# Finding the share of N replaced by C at which ZrAlN2 (P-3m1) reaches a target lattice parameter c

Goal: find the share of N replaced by C that gives ZrAlN2 (P-3m1) a lattice parameter c of 5.390 Å, to within 0.001 Å. Method: PET-OMat-S in UPET. Only 0, 5.56, 12.5 and 25 % can be used as settings.

Starting at 12.5 % gives 5.372 Å.

Too low. With one point the direction is unclear. A second run at 25 % gives 5.367 Å.

The value moved away from the target. So we go the other way, to 5.56 %. This gives 5.381 Å.

The direction is right, so we keep going. At 0 %, the result is 5.390 Å.

The tolerance is met, and no further run is needed.